# Finding the biaxial strain in the (001) plane at which TiWO5 (Amm2) reaches a target in-plane stress

The in-plane stress of TiWO5 (Amm2) depends on the biaxial strain in the (001) plane. Using r2SCAN in VASP, we search for the setting that brings it to 12.138 GPa, within 1.000 GPa. Calculations can be carried out only at the following settings: -2.4, -1.2, +1.2 and +2.4 %.

We begin at -2.4 % and obtain -12.971 GPa. Because the current value is too low and more stretching needs more tensile stress, the setting is moved accordingly. The run at +1.2 % gives 6.301 GPa. From the last two runs, a linear estimate gives about +2.3 %. The next run is made at +2.4 %, the setting closest to it, with the result 11.904 GPa. The result falls within the tolerance, and the search stops after three runs.